We look for a crystal with a band gap of 3.237 eV, within 0.050 eV. There are 10 crystals that contain cadmium to choose from. Each candidate is calculated on its own, with vdW-DF-cx in SIESTA. The table below shows the formation energy for each candidate. These values come from earlier calculations.

```
candidate   structure  formation energy (eV/atom)
ZnCdTe2          R-3m                     -0.2001
CaLi4CdSn2       R-3m                     -0.4245
Mg3Zn2CdO6         Pm                     -2.0839
ZnAl4CdO8       F-43m                     -2.6998
CdPbS2             Cm                     -0.6309
Mg2Zn3CdO6         Cm                     -1.8815
AlCdSbSe          R3m                     -0.3822
ZnCdP4           F222                     -0.0922
Mg2CdSn2S5     I4/mmm                     -1.0113
RbCdSb         P4/nmm                     -0.4554
```

Among crystals that contain cadmium, the band gap is mostly smaller where the formation energy is higher. This is known from earlier results. We choose candidates with it in mind.

We start with AlCdSbSe. Its band gap comes out as 0.530 eV. This falls short. We try ZnAl4CdO8, with a lower formation energy of -2.6998 eV/atom. It gives 3.211 eV. This matches the target of 3.237 eV. The search ends here.